The aim of this part of the work was to locate the pressure for which the lattice parameter a of KScSn2O6 (Amm2) equals 7.948 Å within a tolerance of 0.010 Å. The calculations were carried out with PBEsol in VASP. Since runs are possible only at 0, 4, 8 and 16 GPa, the answer is restricted to these values.

Starting at 0 GPa, we obtain 8.059 Å. It is known that pressure usually shortens the lattice parameters. As the current result was too high, this pointed to 4 GPa as the next setting, and the run there gave 8.000 Å. The straight line defined by the last two results crosses the target at approximately 7.5 GPa, so the next run was made at 8 GPa, the nearest available setting. It yields 7.947 Å. This is close enough to the target of 7.948 Å to fall within the tolerance, which ended the search.